Finding the biaxial strain in the (001) plane that gives AlIn6Sb3As4 (Imm2) the wanted density

At which biaxial strain in the (001) plane does the density of AlIn6Sb3As4 (Imm2) reach 5.608 g/cm³, within 0.005 g/cm³? We answer this with LDA calculations in VASP. We pick the answer from -1, -0.5, 0, +0.5 and +1 %, because those are the only settings we can run.

We begin with 0 %, which gives 5.587 g/cm³. So far the result is too low. We know that stretching a crystal usually lowers its density, so the next run uses −1 % and gives 5.636 g/cm³. From the last two runs, a linear estimate gives about −0.43 %. The nearest setting we can use is −0.5 %, and it gives 5.611 g/cm³. This lies within the tolerance, so the search stops here after three runs.